### Adjusting pressure to obtain a given lattice parameter a for InCuAu2Sn4 (Pmn2_1)

This section determines the pressure at which InCuAu2Sn4 (Pmn2_1) attains a lattice parameter a of 4.390 Å, within 0.001 Å, using PET-MAD-S 1.6 calculations carried out in UPET. Calculations are available at 0, 0.5, 1 and 1.5 GPa and at no other settings.

The first run, at 0 GPa, gives 4.410 Å.

With the current result too high, the next step follows from the fact that pressure usually shortens the lattice parameters. That step is 1 GPa, and its value is 4.390 Å. Since this falls within the tolerance, the search is complete.